Search among 9 crystals of space group Pbcn for a lattice parameter b of 5.38 Å, within 0.03 Å. Each candidate is calculated separately with PET-OMAD-S, using UPET 0.3.1.

The mean atomic mass is already known for each candidate and is listed below.

| candidate | mean atomic mass (u) |
|---|---|
| V2C | 38 |
| CaCl2 | 37 |
| MgH2 | 9 |
| NbO2 | 42 |
| GeO2 | 35 |
| HfO2 | 70 |
| W2C | 127 |
| SnO2 | 50 |
| Mo2C | 68 |

Earlier results for crystals of space group Pbcn show that those with a higher mean atomic mass mostly have a larger lattice parameter b. This guides the choice of the next candidate.

We start with W2C. The result is 6.03 Å.

The last result is too high, so the next candidate has a lower mean atomic mass: HfO2, with 70 u. It gives 5.69 Å.

From the last two results, a straight line places the target near a mean atomic mass of 18 u. Nearest among those left: MgH2 (9 u). Result: 5.39 Å.

This crystal meets the target 5.38 Å within the tolerance, so it is the one sought. The search ends after three runs.